**Minimum direct gap of GaInN2 (R3m) as a function of shear strain between [11-20] and [1-100]**

The task is to find the shear strain between [11-20] and [1-100] at which the minimum direct gap of GaInN2 (R3m) reaches 1.12 eV, within 0.01 eV. HSE06@PBE calculations in GPAW provide the answer. The structures are relaxed with r2SCAN first and then used as they are. The setup permits calculations at 0, +1.2, +2.4 and +3.6 % and at no other settings.

A first calculation at 0 % returns 1.15 eV. The search opens at the extreme end of the range, and the result there is too high. That leaves settings on one side only. We run +1.2 % next and obtain 1.12 eV. The result lies within the tolerance, which ends the search after two runs.